This section searches 8 crystals of space group P3m1 for one with a minimum direct gap of 0.84 eV to within 0.06 eV, calculating the minimum direct gap of each candidate in turn with PBEsol+U in VASP 6.6.1.

Each candidate is listed with its mean atomic mass, which is already known.

| candidate | mean atomic mass (u) |
|---|---|
| Zn5PbS6 | 60.54 |
| SrZnCdAs2 | 83.05 |
| ZnCdSeS | 72.21 |
| Mg3Zn3SeS5 | 42.36 |
| Zn5CdS6 | 52.64 |
| ZnPbS2 | 84.17 |
| MgZn5S6 | 45.30 |
| HgPbS2 | 117.98 |

For crystals of space group P3m1, earlier results indicate that the minimum direct gap is mostly smaller when the mean atomic mass is higher. This is used to select candidates. Run 1: ZnPbS2, minimum direct gap 1.27 eV. The result is too high. HgPbS2, with a higher mean atomic mass of 117.98 u, follows and gives 0.84 eV. This is within the tolerance of the target, so this crystal is the one sought.